Target: a volume per atom of 10.43 Å³ for YTi4Cu3O12 (Im-3), within 0.01 Å³. Setting varied: strain along [111] under uniaxial stress. Method: PBE in VASP. The data set covers -0.8, 0, +0.8 and +1.6 % and no other settings.

We start at +0.8 %. This gives 10.46 Å³.

So far the result is too high. We know that stretching a crystal usually gives it more volume. This points to 0 %, which gives 10.43 Å³. The result is within the tolerance, so no further run is needed.